**Finding a wanted volume per atom among crystals that contain erbium**

Among 9 crystals that contain erbium, I wanted to find one with a volume per atom of 21.4 Å³, allowing 0.4 Å³. Rather than calculating all of them, I computed the volume per atom with PBE in VASP for one candidate after another. To guide the search, I use the mean atomic mass, which is known for all candidates and given below.

| candidate | mean atomic mass (u) |
|---|---|
| Ca3Er2Ni17Ge8 (Amm2) | 67.79 |
| ErNiAs (P6_3/mmc) | 100.29 |
| ErMn3Fe3Sn6 (P6mm) | 93.22 |
| ErCrFe11 (Imm2) | 64.12 |
| Er6GaCo2 (Immm) | 132.35 |
| HoEr2Mn11C4 (Cmmm) | 63.99 |
| Er2YMn2Ge2 (Pbcm) | 96.94 |
| ErNiSb (half-Heusler) | 115.90 |
| Er3Zn10Co (Immm) | 86.75 |

In earlier results for crystals that contain erbium, the mean atomic mass and the volume per atom have mostly risen together, a higher mean atomic mass going with a larger volume per atom. I follow this trend in picking the next candidate.

The search starts with Er3Zn10Co. Its volume per atom is 17.3 Å³. Since the value falls short of the target, the next candidate should have a higher mean atomic mass. I chose ErNiSb (115.90 u) and obtained 21.5 Å³. With this, I have found the crystal sought. The search took two runs.